# Screening films with (11-20) faces for a target surface energy

Which of 11 films with (11-20) faces reaches a surface energy of 4.018 J/m², within 0.100 J/m²? Candidates are calculated one after another with PBEsol in the unnamed plane-wave code.

The candidates and their mean nearest-neighbour distances, from earlier calculations:

```json
[
  {"candidate": "Ca2NCl(11-20)", "crystal structure": "R-3m", "film": "5.4 Å", "mean nearest-neighbour distance (Å)": 2.41},
  {"candidate": "In2S3(11-20)", "crystal structure": "R-3c", "film": "13.1 Å", "mean nearest-neighbour distance (Å)": 2.53},
  {"candidate": "Ga3SbAsP(11-20)", "crystal structure": "P3m1", "film": "8.1 Å", "mean nearest-neighbour distance (Å)": 2.42},
  {"candidate": "ZnSnTeSe(11-20)", "crystal structure": "R3m", "film": "8.1 Å", "mean nearest-neighbour distance (Å)": 2.55},
  {"candidate": "HfB2(11-20)", "crystal structure": "P6/mmm", "film": "7.8 Å", "mean nearest-neighbour distance (Å)": 2.00},
  {"candidate": "In2AsN(11-20)", "crystal structure": "P3m1", "film": "7.7 Å", "mean nearest-neighbour distance (Å)": 2.23},
  {"candidate": "MgMnMo2N4(11-20)", "crystal structure": "P-3m1", "film": "7.1 Å", "mean nearest-neighbour distance (Å)": 2.02},
  {"candidate": "FeCo5(11-20)", "crystal structure": "P-6m2", "film": "4.9 Å", "mean nearest-neighbour distance (Å)": 2.35},
  {"candidate": "MgCdS2(11-20)", "crystal structure": "P3m1", "film": "6.1 Å", "mean nearest-neighbour distance (Å)": 2.42},
  {"candidate": "NaLiCl2(11-20)", "crystal structure": "R-3m", "film": "9.4 Å", "mean nearest-neighbour distance (Å)": 2.51},
  {"candidate": "SiGe6C(11-20)", "crystal structure": "P3m1", "film": "9.5 Å", "mean nearest-neighbour distance (Å)": 2.24}
]
```

For films with (11-20) faces, earlier results link a larger mean nearest-neighbour distance to a lower surface energy in most cases. This trend guides which candidate comes next.

Starting with In2AsN(11-20), the calculated surface energy is 0.288 J/m². To raise the value, HfB2(11-20) (mean nearest-neighbour distance 2.00 Å, so smaller) is tried: 3.976 J/m². With this result inside the tolerance, this crystal is the answer. The search ends.